Calculations with PET-OMAD-S in UPET 0.3.1 were used to find the strain along [0001] under uniaxial stress at which the transverse strain of ReB2 (P6_3/mmc) is −0.107 %, within 0.020 %. There are no runs outside -1, -0.5, +0.5 and +1 %, so intermediate settings cannot be checked.

Starting at +1 % gives −0.219 %. The value so far is too low. Since a crystal that is stretched in one direction usually shrinks across it, the next setting to try is −0.5 %, which gives 0.112 %. From a linear estimate the target lies at about +0.49 %, so next is +0.5 %, the closest available. It gives −0.112 %. The target was −0.107 %, and this result is within the tolerance, which ends the search.